Among 12 crystals of space group C2/m that contain nitrogen, we look for a density of states near the Fermi level of 0.40 states/eV per atom, within 0.01 states/eV per atom, by computing one candidate at a time with PBE in the unnamed plane-wave code. The table below gives the mean nearest-neighbour distance of every candidate from earlier calculations.

| candidate | mean nearest-neighbour distance (Å) |
|---|---|
| TaNb4N5 | 2.17 |
| Hf2CN | 2.29 |
| Nb3V2N5 | 2.11 |
| Nb4CrN5 | 2.13 |
| Nb4AlN5 | 2.09 |
| Ni3RuN | 1.91 |
| Nb2CN | 2.21 |
| Hf3TiN4 | 2.22 |
| Nb3Cr2N5 | 2.10 |
| HfNbN2 | 2.23 |
| Nb3Mo2N5 | 2.14 |
| Hf3Ti2N5 | 2.18 |

The choice of candidates follows a trend seen in earlier results for crystals of space group C2/m that contain nitrogen. In these, a larger mean nearest-neighbour distance usually comes with a lower density of states near the Fermi level. Our first calculation, for Nb2CN, gives 0.36 states/eV per atom. To bring the value up, we move to Hf3Ti2N5, which has a smaller mean nearest-neighbour distance (2.18 Å). Its result is 0.40 states/eV per atom. This crystal is therefore the one we look for, and the search ends.